The question here is which of 10 crystals that contain silicon has a band gap of 2.89 eV, within 0.10 eV. The band gap is calculated one candidate at a time with vdW-DF-cx in SIESTA. Structural relaxation had been done separately, with PBEsol, prior to the calculations reported here.

For all candidates, the mean atomic mass is known in advance. The values are as follows.

| candidate | mean atomic mass (u) |
|---|---|
| SiO2 (P3_221) | 20.0 |
| Si3N4 (Fd-3m) | 20.0 |
| Ni3Pt3Si5Ge (Pm) | 81.2 |
| Zn2SiGeN4 (P2_1) | 35.9 |
| ZrSi5N8 (I-4) | 24.6 |
| NbCrSiC (R3m) | 46.2 |
| Ta3PtSi4 (Pm) | 106.3 |
| SiC (P6_3mc) | 20.0 |
| SiGe (NiAs type) | 50.4 |
| CoRuSi2 (P4/mmm) | 54.0 |

Earlier results for crystals that contain silicon show that those with a higher mean atomic mass mostly have a smaller band gap. This guides the choice of the next candidate.

1. Starting with Ni3Pt3Si5Ge, we obtain a band gap of 0.00 eV.
2. The result lies below the target. We therefore move to a lower mean atomic mass and calculate Zn2SiGeN4 (35.9 u), which yields 2.88 eV.

Since this is within the tolerance of the target, no further crystals need to be examined.